Matching a set volume per atom within crystals of space group R-3

The search covers 13 crystals of space group R-3 and seeks a volume per atom of 13.4 Å³, within 0.5 Å³, using MACE-MPA-0 in MACE for one candidate after another.

The candidates and their known mean atomic masses are as follows.

```
candidate   mean atomic mass (u)
La4Zr3O12                     54
Ni5CuSe6                      69
BaBiO3                        79
Mn5CuSe6                      68
CaLa2TiO6                     46
ZnSnCl6                       50
CdSnS3                        65
La2CoNiSe6                    87
CaCdC2O6                      27
Nd2AlGaO6                     48
La2GaInO6                     56
Li2TaAsO6                     37
CdGeO3                        47
```

For crystals of space group R-3, earlier results link a higher mean atomic mass to a larger volume per atom in most cases. The choice of the next candidate follows this trend.

1. Starting with CdSnS3, the search obtains 22.7 Å³.
2. That is too high, so the next candidate has a lower mean atomic mass: Li2TaAsO6, with a mean atomic mass of 37 u. It gives 10.0 Å³.
3. The last two results, joined by a straight line, point to a mean atomic mass of about 44 u. CaLa2TiO6 (46 u) lies nearest and gives 13.9 Å³.

This crystal is the one the search looks for, so the search stops here.